Setting the density of Zr3Te2S (R32) through the choice of biaxial strain in the (0001) plane

For Zr3Te2S (R32), the biaxial strain in the (0001) plane giving a density of 6.888 g/cm³ within 0.010 g/cm³ is located with PET-OMat-S calculations in UPET. The accessible settings are limited to -0.8, 0, +0.8 and +1.6 %.

The first run, at 0 %, gives 6.962 g/cm³. The value so far is too high. Since stretching a crystal usually lowers its density, the next setting is +0.8 %, which gives 6.892 g/cm³. The target of 6.888 g/cm³ is thus met within tolerance, after two runs.